# Reaching a target density in Pt3Sn4 (C2/m) by adjusting the share of Pt replaced by Pd

The target is a density of 9.0 g/cm³ for Pt3Sn4 (C2/m), with a tolerance of 0.1 g/cm³. Runs with MACE-MPA-0 in MACE are made at different values of the share of Pt replaced by Pd until it is met. The accessible settings are limited to 0, 16.7, 66.7 and 83.3 %.

At 66.7 %, the first calculation gives 9.5 g/cm³. The value so far exceeds the target. To find the direction, a second run is made at 0 %, which gives 11.5 g/cm³. Fitting a straight line through the last two runs suggests about 83 %. At 83.3 %, the nearest available setting, the value is 9.0 g/cm³. This meets the target of 9.0 g/cm³ within the tolerance. Three runs were needed in total.

The complete sequence of runs is given in the table that follows.

| share replaced (%) | density (g/cm³) |
|---|---|
| 66.7 | 9.5 |
| 0 | 11.5 |
| 83.3 | 9.0 |